We want the volume per atom of LuSc3Al2Ga2O12 (R3) to come to 10.75 Å³, give or take 0.01 Å³, by changing the strain along [0001] under uniaxial stress. Each run is a calculation with SevenNet-0 in SevenNet. Only the following settings are available for runs: -1.2, 0, +1.2 and +2.4 %.

At +2.4 %, the starting point, the result is 10.83 Å³.

Our current result is too high. We know that stretching a crystal usually gives it more volume, and this tells us to move to 0 %. There the value is 10.68 Å³.

If the value changes linearly, the target lies at about +1.1 %. So we take +1.2 %, the nearest setting, and find 10.75 Å³.

The value falls within the tolerance, so no further runs are needed. In all, the search took three runs.

It helps to see all the runs together. The table gives them in the order in which they were done.

| strain (%) | volume per atom (Å³) |
|---|---|
| 2.4 | 10.83 |
| 0 | 10.68 |
| 1.2 | 10.75 |